**The density of MnBi2Te4 (R-3m) as a function of strain along [11-20] under uniaxial stress**

We searched for the strain along [11-20] under uniaxial stress that brings the density of MnBi2Te4 (R-3m) to 7.653 g/cm³ within 0.007 g/cm³, calculating each setting with PBE+D3(BJ) in VASP. The available runs are restricted to -4.5, -3, -1.5 and 0 %, and intermediate settings were not computed.

Starting at -4.5 %, we obtain 7.792 g/cm³. So far the result is too high. Because stretching a crystal usually lowers its density, the search continued with -1.5 % and obtained 7.697 g/cm³.

By a linear estimate from the last two results the target lies near -0.1 %, so the next run was at 0 %, the closest available, giving 7.655 g/cm³. The result falls within the tolerance, so no further runs are needed. In total the search took three runs.